We sought the share of Sn replaced by In at which the density of states near the Fermi level of GeSn (zinc blende) reaches 0.17 states/eV per atom, within 0.01 states/eV per atom, using PBE calculations in PySCF. The crystal structures used here had previously been relaxed with LDA. Within this study, runs can be made at 0, 6.25, 12.5 and 25 % and at no other setting.

The first run, at 6.25 %, gives 0.12 states/eV per atom. The value falls short of the target, and with a single run the direction is unknown. At 25 %, a second calculation gives 0.30 states/eV per atom.

At 12.5 %, the setting closest to the linear estimate of 11.5 %, the result is 0.17 states/eV per atom. No further settings were tried, as this value falls within the tolerance. The search thus required three runs.